# Finding the share of Zn replaced by Mg at which KZn4AsO3 (P-6m2) reaches a target band gap

We want a band gap of 0.97 eV for KZn4AsO3 (P-6m2), within 0.06 eV. The setting to change is the share of Zn replaced by Mg. All runs are WC calculations in SIESTA 5.4.2. The choice is limited to 0, 25, 50, 75 and 100 %. A run at a setting in between is not possible.

Our first calculation is at 0 %. It yields 0.16 eV. The first run used the setting at one end of the range, and its result was too low. Only settings on one side remain. The next run uses 50 % and gives 0.65 eV. We draw a straight line through the last two results. It meets the target near 83 %. We run at 75 %, the closest setting, and get 0.99 eV. That is within the tolerance, so the search stops here.